Which of 12 crystals of space group P6_3/mmc has a density of 9.11 g/cm³, within 0.20 g/cm³? We compute the density one candidate at a time with r2SCAN+D3(BJ) in VASP.

Each candidate with its known mean atomic mass:

| candidate | mean atomic mass (u) |
|---|---|
| Ag | 107.87 |
| WSe2 | 113.93 |
| LaTe2 | 131.37 |
| HBr | 40.46 |
| HfS2 | 80.87 |
| GaInSe3 | 84.29 |
| Al | 26.98 |
| RuS2 | 55.06 |
| GaTe | 98.66 |
| AsF5 | 28.32 |
| MoSe2 | 84.63 |
| NbS2 | 52.34 |

Earlier results for crystals of space group P6_3/mmc show that those with a higher mean atomic mass mostly have a higher density, which guides the choice.

1. For MoSe2, the first candidate, the result is 6.87 g/cm³.
2. Since the value is too low, we pick WSe2 with its higher mean atomic mass (113.93 u) and obtain 9.21 g/cm³.

The result is within tolerance, so this is the crystal sought, and the search ends after two runs.